Which of the films with (010) faces that contain aluminium has the wanted work function

Using PBE in GPAW 26.7.0, we calculate the work function of 12 films with (010) faces that contain aluminium one at a time until one reaches 3.686 eV, within 0.040 eV.

Earlier calculations provide the mean nearest-neighbour distance for each of the candidates, which we collect in the table below.

<table>
<tr><th>candidate</th><th>crystal structure</th><th>film</th><th>mean nearest-neighbour distance (Å)</th></tr>
<tr><td>ZnAl4Ga4Pt(010)</td><td>–</td><td>12 Å, Al at the surface</td><td>2.54</td></tr>
<tr><td>Al3CoCuRu(010)</td><td>Amm2</td><td>4.1 Å</td><td>2.51</td></tr>
<tr><td>TiAl4Cu(010)</td><td>Amm2</td><td>5.9 Å</td><td>2.68</td></tr>
<tr><td>KLaAl8(010)</td><td>C2/m</td><td>6.6 Å</td><td>2.81</td></tr>
<tr><td>TaNbAl6(010)</td><td>C2/m</td><td>9.6 Å</td><td>2.71</td></tr>
<tr><td>AlCuPt(010)</td><td>Ima2</td><td>13.1 Å</td><td>2.43</td></tr>
<tr><td>AlGa2SbAs2(010)</td><td>Imm2</td><td>6.3 Å</td><td>2.52</td></tr>
<tr><td>Al3SbAs2(010)</td><td>Imm2</td><td>6.3 Å</td><td>2.51</td></tr>
<tr><td>LaCeAl2Si2(010)</td><td>Imm2</td><td>4.3 Å</td><td>2.65</td></tr>
<tr><td>Ti4AlGaSi2(010)</td><td>–</td><td>10 Å, Al at the surface</td><td>2.55</td></tr>
<tr><td>MgAl2(010)</td><td>Cmmm</td><td>18.9 Å</td><td>2.91</td></tr>
<tr><td>Lu2Al2InAs(010)</td><td>Amm2</td><td>8.4 Å</td><td>2.77</td></tr>
</table>

For films with (010) faces that contain aluminium, earlier results indicate that the mean nearest-neighbour distance and the work function mostly move in opposite directions, with a larger mean nearest-neighbour distance going with a smaller work function. We let this guide the search.

We start with Al3CoCuRu(010) and obtain a work function of 4.668 eV.

The result is too high, so we pick KLaAl8(010), which has a larger mean nearest-neighbour distance of 2.81 Å. Its calculation gives 3.710 eV.

We have therefore found the crystal in question and can stop here.